The question is at which strain along [0001] under uniaxial stress the transverse strain of TaAgO3 (R-3c) reaches 0.382 %, within 0.050 %. Calculations with PET-MAD-S 1.6 in UPET 0.3.1 answer it. Calculations are available only at -1.5, -0.75, +0.75 and +1.5 %, so the answer must be chosen from these settings.

The search begins at +0.75 % with a value of −0.241 %. The value so far is too low. Since a crystal that is stretched in one direction usually shrinks across it, the next run uses −0.75 %, which gives 0.273 %. The change was in the right direction yet fell short, and −1.5 % is tried next, with 0.540 % as the result. No available setting meets the target. The results for −1.5 % and −0.75 %, which are neighbouring settings, bracket 0.382 %, but neither lies within the tolerance. The closer is −0.75 %, with 0.273 %, and a straight line between the two results reaches 0.382 % at about −1.06 %.